# NaLiCl2 (R-3m): adjusting thickness of a film with (11-20) faces to obtain a required electron affinity

The electron affinity of NaLiCl2 (R-3m) is to be brought to 1.24 eV, within 0.01 eV, by adjusting the thickness of a film with (11-20) faces. All runs use r2SCAN in the unnamed code. The admissible settings are limited to 5.6, 7.5, 9.4 and 11.3 Å.

Starting at 11.3 Å, the value obtained is 1.22 eV. An extreme setting was used for the first run, and the resulting value fell short of the target. The remaining settings all lie on one side of it. Of these, 7.5 Å came next and gave 1.29 eV.

Between 7.5 Å and 11.3 Å the target must be crossed, and 9.4 Å is therefore taken next. It returns 1.24 eV. The value is sufficiently close to the target of 1.24 eV, and the search is complete after three runs.

Table of all runs, listed in the order of execution:

```
thickness (Å)  electron affinity (eV)
11.3                             1.22
7.5                              1.29
9.4                              1.24
```